Finding the pressure that gives MoSiC2 (P3m1) a target lattice parameter c

Our aim is a lattice parameter c of 10.92 Å for MoSiC2 (P3m1), within 0.01 Å. The setting to vary is the pressure, and each run is a PET-MAD-S 1.6 calculation in UPET. Runs can be done at 0, 4, 8, 12 and 16 GPa, but not at any setting in between or beyond.

A first calculation at 4 GPa yields 11.05 Å.
So far the value is too high. Since pressure usually shortens the lattice parameters, the next setting to try is 12 GPa, which gives 10.96 Å.
Drawing a straight line through the last two points puts the target near 15.6 GPa, so we run at 16 GPa, the closest setting available, and get 10.92 Å.
That falls close enough to 10.92 Å, and the search is done.